The question is at which biaxial strain in the (100) plane the volume per atom of ZnWO4 (P2/c) reaches 11.33 Å³, within 0.02 Å³. We answer it with PBE calculations in VASP. The settings we can actually compute are -2, -1, 0, +1 and +2 %, and no others.

The first calculation is at 0 %, and it gives 11.44 Å³. We are too high at the moment. We know that stretching a crystal usually gives it more volume. That points to −2 %, which gives 11.20 Å³. A straight line through the last two runs reaches the target at about −0.9 %. The nearest available setting is −1 %, and it gives 11.32 Å³. The result matches 11.33 Å³ within the tolerance, which ends the search after three runs.